The task was to determine the biaxial strain in the (0001) plane that brings the volume per atom of Ba3SrNb2O9 (P-3m1) to 16.04 Å³ within 0.04 Å³. I used PBE in VASP for this. Runs are possible only at the following settings: -1.5, 0, +1.5 and +3 %.

The calculation at 0 %, the first of the series, gave 16.16 Å³.

With the result too high, I relied on the fact that stretching a crystal usually gives it more volume. That points towards -1.5 %, which gave 15.94 Å³. No setting meets the requirement. The target of 16.04 Å³ lies between the results for -1.5 % and 0 %, which are neighbouring settings, but neither result is within the tolerance. The closer of the two is -1.5 %, with 15.94 Å³. A straight line between the two results reaches 16.04 Å³ at about -0.8 %.